### Finding the biaxial strain in the (001) plane that gives GaSb (zinc blende) the wanted maximum zone-centre phonon frequency without LO shift

The question is simple to state: what biaxial strain in the (001) plane gives GaSb (zinc blende) a maximum zone-centre phonon frequency without LO shift of 212 cm⁻¹, to within 1 cm⁻¹? Calculations with PBEsol in Quantum ESPRESSO provide the answer. The settings at which I am able to carry out runs are 0, +1.5, +3 and +4.5 %.

My first run is at +1.5 %. The result is 216 cm⁻¹.

That is too high, and a single run does not tell me which way to go, so I make a second run at +3 %. It gives 212 cm⁻¹. That is close enough to the target of 212 cm⁻¹, and I stop after two runs.